# Finding a crystal with a given formation energy among crystals of space group P6_3/mmc that contain carbon

The aim is to find a crystal among 13 crystals of space group P6_3/mmc that contain carbon whose formation energy is -0.628 eV/atom, accurate to 0.020 eV/atom. Candidates are run one at a time with r2SCAN in GPAW. Earlier calculations provide the mean nearest-neighbour distance for every candidate, shown here.

```
candidate  mean nearest-neighbour distance (Å)
Hf2AlC                                  2.4496
Ta2Al3C4                                2.0516
Hf3AlC2                                 2.3843
Hf4Al3C6                                2.1518
Ti2AlC                                  2.2997
V2AsC                                   2.1901
Hf2InC                                  2.4855
Zr2AlC                                  2.4840
Ta4AlC3                                 2.2750
TaC                                     2.1303
V2PC                                    2.1590
Zr2SeC                                  2.4529
Ti3GeC2                                 2.2164
```

Earlier results for crystals of space group P6_3/mmc that contain carbon show that those with a larger mean nearest-neighbour distance mostly have a lower formation energy, which guides the choice.

The first candidate is Zr2AlC, and its formation energy comes out as -0.785 eV/atom.

The value falls short of the target, which points to a smaller mean nearest-neighbour distance. The next candidate is Hf3AlC2, with 2.3843 Å, giving -0.932 eV/atom.

The result for Hf3AlC2 has moved away from the target, against the rule of thumb, so the mean nearest-neighbour distance is clearly not all that counts. The search continues. Since the value is too low, a crystal with a smaller mean nearest-neighbour distance comes next. That is V2AsC, at 2.1901 Å, and it yields -0.639 eV/atom.

This crystal is the one sought, which ends the search after three runs.